### Matching a required longitudinal speed of sound within a set of crystals of space group I-4m2 that contain sulfur

Which of 10 crystals of space group I-4m2 that contain sulfur has a longitudinal speed of sound of 4.56 km/s, within 0.10 km/s? Candidates were calculated one at a time using PET-OMat-S in UPET. The mean nearest-neighbour distance of each candidate was already known from earlier calculations and is listed below.

```
candidate   mean nearest-neighbour distance (Å)
Cd3SeS2                                    2.60
Hg5TeSe2S2                                 2.68
Mg3SeS2                                    2.49
Be2Cd3TeS4                                 2.37
Mn3SeS2                                    2.47
Be4CdSe3S2                                 2.23
CdHg4S5                                    2.59
CdHgSeS                                    2.62
Hg5TeS4                                    2.63
Zn2CdSeS2                                  2.43
```

For crystals of space group I-4m2 that contain sulfur, earlier results indicated that the longitudinal speed of sound was mostly lower where the mean nearest-neighbour distance was larger. The search made use of this.

A first calculation for Hg5TeSe2S2 returned 2.86 km/s. Since the value fell short of the target, Zn2CdSeS2 was chosen for its smaller mean nearest-neighbour distance of 2.43 Å. The result was 4.49 km/s. This crystal satisfied the criterion, and the search was closed.